Protocol: setting the band gap of Al4Te2SeS (P3m1) through the pressure

For Al4Te2SeS (P3m1), the pressure is to be found at which the band gap comes to 0.368 eV ± 0.030 eV. Each setting is calculated with PBE+D3(BJ) in the unnamed plane-wave code. We can perform runs at 0, 2, 4 and 8 GPa, but at no other settings.

The first run, at 0 GPa, gives 0.928 eV. The value obtained at the extreme setting used first is too high. This leaves only the settings on one side to be examined, beginning with 4 GPa, for which the calculation gives 0.563 eV. A straight line through the last two runs reaches the target at about 6.1 GPa. The nearest available setting is 8 GPa, which gives 0.383 eV. The deviation from the target is now within the tolerance. The search therefore ends after three runs.